Looking through crystals that contain calcium for the right volume per atom

This example shows how to search 12 crystals that contain calcium for a volume per atom of 28.807 Å³, to within 0.700 Å³, by calculating the volume per atom of one candidate at a time with r2SCAN in VASP 6.6.1.

The table below lists the mean atomic mass of each candidate, which is already known.

```
candidate    structure  mean atomic mass (u)
CaTi2SnO6         P4mm                    35
Ca4InBi           P4mm                    81
CaNb2O6          Fm-3m                    36
Ca3Hf3Ge2C2      P-4m2                    82
CaGe2        CdI2 type                    62
CaPd2Ge2        I4/mmm                    80
Ca3SnSe4         Pm-3m                    69
CaTiN2           I-42d                    29
Ca3Ag3As2P       P-62m                    69
SrCa2As2         P-3m1                    64
CaTl         CsCl type                   122
CaMgPb2P4          I-4                    75
```

We can use earlier results for crystals that contain calcium here: those with a higher mean atomic mass mostly have a larger volume per atom, so this guides the choice. First, CaTi2SnO6: the calculation gives 12.611 Å³. The result is below the target, so the next candidate should have a higher mean atomic mass. We choose Ca3Hf3Ge2C2, with 82 u, and get 19.581 Å³. That falls short of the target, so we choose a candidate with a higher mean atomic mass, namely CaTl at 122 u. The calculation gives 28.686 Å³. That is close enough to the target of 28.807 Å³, so the search ends with this crystal.